Question: at which biaxial strain in the (11-20) plane does the minimum direct gap of Ge2SiN4 (R3m) reach 1.33 eV, within 0.03 eV? We answer this with optB88-vdW calculations in SIESTA 5.4.2. We did not relax the structures again here. They had already been relaxed with PBEsol. Runs are only possible at 0, +1.5, +3 and +4.5 %.

We start at 0 %. The result is 1.90 eV. Run one sat at the edge of the available settings. The value it gave was too high. So the search can only move one way from here. Next up is +3 %, which gives 1.50 eV. The last two runs suggest, by a straight line, a setting of about +4.3 %. The closest we can use is +4.5 %. It gives 1.32 eV. That is within the tolerance of the target. The search ends here.